## Finding the strain along [010] under uniaxial stress at which TaNb3N4 (Pm) reaches a target uniaxial stress

The uniaxial stress of TaNb3N4 (Pm) should come to 0.820 GPa, within 0.100 GPa. Calculations in UPET with PET-OMat-S show at which strain along [010] under uniaxial stress this happens. Runs are possible only at -1, -0.5, +0.5 and +1 %.

Starting at -0.5 %, the calculation returns -0.697 GPa. The value so far is too low. Since more stretching needs more tensile stress, the next run uses +1 %. It gives 1.044 GPa. Since the results at -0.5 % and +1 % bracket the target, we try +0.5 % in between and get 0.469 GPa. The search ends without a match. The target of 0.820 GPa lies between the results for +0.5 % and +1 %, two neighbouring settings, yet both miss by more than the tolerance. +1 % comes closest and gives 1.044 GPa. Linear interpolation puts the target at about +0.81 %.